Which of 10 crystals that contain gold has a quasiparticle mass enhancement of 1.042, within 0.020? To answer this, we calculate the quasiparticle mass enhancement of one candidate after another with PBEsol+DMFT in w2dynamics. All structures entered the calculations in the form obtained from an earlier relaxation with r2SCAN. DMFT describes the paramagnet at 600 K.

We begin from the values of maximum instantaneous d-shell moment found in earlier calculations, which are given for each candidate in the table.

<table>
<tr><th>candidate</th><th>structure</th><th>max. instantaneous moment of a d shell (μB)</th></tr>
<tr><td>AuPd2</td><td>fluorite</td><td>0.692</td></tr>
<tr><td>In7Au4Pd</td><td>P-43m</td><td>0.641</td></tr>
<tr><td>InAu4Pd7</td><td>P-43m</td><td>0.656</td></tr>
<tr><td>Au3Pd</td><td>I4/mmm</td><td>0.622</td></tr>
<tr><td>CoAuSn</td><td>I4/mmm</td><td>1.475</td></tr>
<tr><td>InNiAu2</td><td>I-4m2</td><td>0.978</td></tr>
<tr><td>InNiAuSn</td><td>P3m1</td><td>0.959</td></tr>
<tr><td>InAu2Pd</td><td>P4/mmm</td><td>0.644</td></tr>
<tr><td>Nb3Au</td><td>Cmmm</td><td>1.749</td></tr>
<tr><td>TiAu</td><td>P4/nmm</td><td>1.659</td></tr>
</table>

For crystals that contain gold, earlier results indicate that the quasiparticle mass enhancement is mostly larger where the maximum instantaneous d-shell moment is larger. The choice of candidate is guided accordingly. The search starts at AuPd2, whose calculated quasiparticle mass enhancement is 1.170. The value lies above the target, which points to a crystal with a smaller maximum instantaneous d-shell moment. For Au3Pd, with 0.622 μB, the result is 1.013. Assuming a straight-line relation between the last two results, we arrive at a maximum instantaneous d-shell moment of about 0.635 μB. Taking In7Au4Pd, at 0.641 μB the nearest remaining, we find 1.005. Contrary to the guide, the value for In7Au4Pd departs from the target. The maximum instantaneous d-shell moment does not account for everything, and the search is continued. Since the value is too low, the next candidate should have a larger maximum instantaneous d-shell moment. We choose InAu4Pd7 (0.656 μB), which gives 1.052. The value is within the tolerance of the target, and this crystal is the one sought.